## Locating a target transverse speed of sound within a set of crystals of four elements

The aim was to identify, among 17 crystals of four elements, a crystal whose transverse speed of sound is 3.27 km/s to within 0.10 km/s, with each candidate calculated in turn by PET-OMat-S in UPET 0.3.1. Table entries below give the mean nearest-neighbour distance of each candidate as known from earlier calculations.

```
candidate,mean nearest-neighbour distance (Å)
In4SbAsP2 (Pm),2.632
Al2NiCu2Rh3 (Fmm2),2.575
NbAlCoNi (Pmmm),2.574
TiNbCoSi2 (I-4m2),2.440
Mg3Zn2Cd3Se8 (Pm),2.559
Si4GeSn2C5 (Pm),1.972
VCoNi3Mo (C2),2.526
MnZn2Cd3O6 (Cm),2.070
SrMgZnN2 (P2/c),2.259
La4CdS6O (P6_3mc),2.594
NbMo2CN2 (P-6m2),2.200
Al3CoNiIr (P4mm),2.510
Y3Sc2InN6 (P3m1),2.362
In3AgAs2Te2 (P-4m2),2.731
AlBSbAs (Pmm2),2.311
YOs2ReSi2 (Cmmm),2.580
AlGa2As2N (Imm2),2.242
```

Since earlier results for crystals of four elements show that a larger mean nearest-neighbour distance mostly goes with a lower transverse speed of sound, the candidates are chosen with this in mind.

For the first candidate, SrMgZnN2, the calculation gives 3.84 km/s. As the result is too high, Y3Sc2InN6 was taken next because of its larger mean nearest-neighbour distance, 2.362 Å, and it gives 4.26 km/s. This result for Y3Sc2InN6 goes against the rule of thumb, moving away from the target, and so the mean nearest-neighbour distance cannot be all that matters. With the result above the target, we turned to La4CdS6O, whose mean nearest-neighbour distance of 2.594 Å is larger, and found 2.29 km/s. On a linear estimate, the target should be met at a mean nearest-neighbour distance near 2.479 Å. Al3CoNiIr, with a mean nearest-neighbour distance of 2.510 Å, is the nearest of the remaining crystals and gives 3.29 km/s. This matches the target of 3.27 km/s within the tolerance, so this crystal is the one in question.